Here is our question. At which strain along [001] under uniaxial stress does the Fermi velocity of NbC (rock salt) reach 8.272 ×10⁵ m/s, within 0.006 ×10⁵ m/s? We answer it with LDA calculations in VASP. Only the following settings can be chosen for a run: -0.75, 0, +0.75 and +1.5 %.

At 0 %, the first calculation yields 8.245 ×10⁵ m/s.
This value is too low. One run does not tell us which way to go. So we make a second run at −0.75 %, which gives 8.269 ×10⁵ m/s.
This value lies within the tolerance. The search ends after two runs.